Crystals that contain nitrogen: locating a crystal with a prescribed transverse speed of sound

From 9 crystals that contain nitrogen, a crystal with a transverse speed of sound of 4.6 km/s, within 0.1 km/s, was sought. Each candidate was calculated individually with PET-MAD-S 1.6 in UPET. The search was guided by the known mean atomic mass of each candidate, given in the table below.

| candidate | structure | mean atomic mass (u) |
|---|---|---|
| ZrTaNb2N4 | P-6m2 | 64.3 |
| HfCuN2 | P3m1 | 67.5 |
| Y2Sc3N5 | C2/m | 38.3 |
| YSc2InN4 | Pmm2 | 43.7 |
| TaNbAsN | Cm | 90.7 |
| BaSrBrN | R3m | 79.7 |
| SrHgN | P4_2/mmc | 100.7 |
| Zr2Hf2C3N | R-3m | 73.7 |
| Nb3Mo2N5 | R-3m | 54.1 |

For crystals that contain nitrogen, previous results indicated that a higher mean atomic mass was mostly accompanied by a lower transverse speed of sound. This trend was used to choose the next candidate.

1. A first calculation for Nb3Mo2N5 yielded a transverse speed of sound of 2.2 km/s.
2. The next candidate, Y2Sc3N5, was chosen for its lower mean atomic mass of 38.3 u, because the previous value was too low. It gave 5.3 km/s.
3. According to a linear estimate, the target corresponded to a mean atomic mass of about 41.9 u. The next candidate was YSc2InN4 (43.7 u), which gave 4.6 km/s.

This value agreed with the target of 4.6 km/s within the tolerance, and the crystal was taken as the one sought.